Locating the biaxial strain in the (001) plane that gives TiNbAl2Ru4 (P4/mmm) a chosen volume per atom

Target: a volume per atom of 14.45 Å³ for TiNbAl2Ru4 (P4/mmm), within 0.03 Å³. The setting varied is biaxial strain in the (001) plane, and each run uses r2SCAN in GPAW 26.7.0. The choice of setting is confined to -2, -1, 0, +1 and +2 %.

First run: 14.61 Å³ at +2 %. So far the value is too high. It is known that stretching a crystal usually gives it more volume. Accordingly, 0 % is tried next and gives 14.26 Å³. From the last two runs, a linear estimate places the target at roughly +1.1 %. The run at +1 %, the nearest setting, yields 14.44 Å³. The result is close enough to the target, and no further runs are needed.

Each run mentioned above appears in the following table, earliest first.

```
strain (%)  volume per atom (Å³)
2                          14.61
0                          14.26
1                          14.44
```